We search 13 crystals of space group P-3m1 that contain oxygen for a formation energy of -3.38 eV/atom within 0.07 eV/atom, running SevenNet-l3i5+D3(BJ) in SevenNet on one candidate after another. Earlier calculations give the mean nearest-neighbour distance of each candidate, as listed below.

```
candidate     mean nearest-neighbour distance (Å)
Mg3ZnO4                                      2.01
Lu2O3                                        2.21
Mg2SiO4                                      1.78
GaInCu2O4                                    1.91
LuScAl2O6                                    1.92
Ba5Ta2Nb2O15                                 2.11
Zr2HfO6                                      2.20
AlGaIn2O6                                    1.97
Mg2SnO4                                      1.99
Sr5Ta2Nb2O15                                 2.07
ScGaCu2O4                                    1.89
La2O3                                        2.43
Mg2GeO4                                      1.86
```

Among crystals of space group P-3m1 that contain oxygen, those with a larger mean nearest-neighbour distance mostly have a lower formation energy, according to earlier results. We use this to choose the next candidate.

We start with Mg3ZnO4, which gives -2.42 eV/atom. That is too high, so the next candidate has a larger mean nearest-neighbour distance: Lu2O3, at 2.21 Å. It gives -3.72 eV/atom. Fitting a straight line to the last two points gives a mean nearest-neighbour distance of roughly 2.16 Å. Of the remaining crystals, Zr2HfO6 comes closest at 2.20 Å. It yields -3.42 eV/atom. The result lies within the tolerance, so this is the crystal we look for, found after three runs.